The aim is to find the pressure that brings the density of HfTiSnPbO6 (F-43m) to 8.523 g/cm³, within 0.020 g/cm³. Each run is a PBE calculation in VASP 6.6.1. For reference, the available settings are 0, 3, 6 and 9 GPa, and no others.

At 0 GPa, the first calculation yields 8.141 g/cm³. The current value is too low. From physics, pressure raises the density, so the search steps to 3 GPa. This gives 8.279 g/cm³.

A straight line through the last two runs reaches the target at about 8.3 GPa. The nearest available setting is 9 GPa, which gives 8.535 g/cm³. With this, the target of 8.523 g/cm³ is reached within the tolerance, and no further runs are needed.